# Lattice parameter a of Al3As2P (P3m1) as a function of pressure

The goal is the pressure at which Al3As2P (P3m1) has a lattice parameter a of 3.8812 Å, to within 0.0030 Å. Runs use GFN1-xTB in tblite 0.8.0. The calculations can be run at 0, 1, 2, 3 and 4 GPa and at no other settings.

At 2 GPa, the calculation gives 3.8978 Å. The current result is too high, and pressure usually shortens the lattice parameters. The search therefore moves to 4 GPa and obtains 3.8670 Å. A straight line through the last two runs reaches the target at about 3.1 GPa. The nearest available setting is 3 GPa, which gives 3.8816 Å. With this result inside the tolerance, the search is complete.